At what thickness of a film with (110) faces does AlSb (zinc blende) get a mean nearest-neighbour distance of 2.7083 Å, within 0.0010 Å? Calculations with RPBE in VASP answer that. As for the grid, it covers 4.4, 8.8, 13.2 and 17.6 Å and nothing in between, since no other settings could be run.

Starting at 13.2 Å, the result is 2.7055 Å. That is too low, and one run doesn't show which way to go, so the second run is at 8.8 Å. It gives 2.7013 Å. Moving that way didn't help, so the run goes to 17.6 Å instead. It gives 2.7085 Å. With that, the target is met within tolerance and no further runs are needed.